## Adjusting the biaxial strain in the (001) plane to reach a target density in SrSc2HfO6 (Imm2)

Here we search for the biaxial strain in the (001) plane that gives SrSc2HfO6 (Imm2) a density of 6.01 g/cm³, to within 0.01 g/cm³. The calculations are done with MACE-MPA-0+D3(BJ), using MACE 0.3.16. The settings available to us are limited to -1.5, -0.75, 0, +0.75 and +1.5 %, so the search has to stay within these values.

The search starts at 0 %, where the result is 5.90 g/cm³. Let us use what we know from physics. The current value is too low, and stretching a crystal usually lowers its density. That points us toward −1.5 %, and the calculation gives 6.01 g/cm³. That result lies within the tolerance, and we can stop here. The search took two runs.